Using MACE-MPA-0 in MACE, we calculate the transverse speed of sound of 11 crystals of four elements one by one until we find a value within 0.090 km/s of 4.038 km/s.

From earlier calculations, the volume per atom of each candidate is already known:

| candidate | structure | volume per atom (Å³) |
|---|---|---|
| Si3Ge2PbN8 | Pm | 12.25 |
| HfTaMoC3 | P-3m1 | 11.30 |
| YScAl2O6 | P-3m1 | 11.31 |
| Si4Ge3Pb4C5 | Pm | 18.36 |
| Zn6TeSO4 | Cm | 15.47 |
| ZrHf3Nb2N6 | P-3m1 | 11.56 |
| HfWGeC | R3m | 14.56 |
| Sc2Ga5InN8 | P-42m | 12.88 |
| TaNb2SbO10 | Pm | 14.45 |
| Na3AgGe2S6 | P1 | 25.02 |
| Cu2Ag2SO | Cmm2 | 19.37 |

In earlier results for crystals of four elements, candidates with a larger volume per atom mostly showed a lower transverse speed of sound. That trend guides the selection here. The calculation for Cu2Ag2SO, our first candidate, returns 0.856 km/s. Too low. We move to a crystal with a smaller volume per atom, namely HfTaMoC3 (11.30 Å³), which gives 3.998 km/s. This crystal falls within the tolerance of the target, so the search ends with it.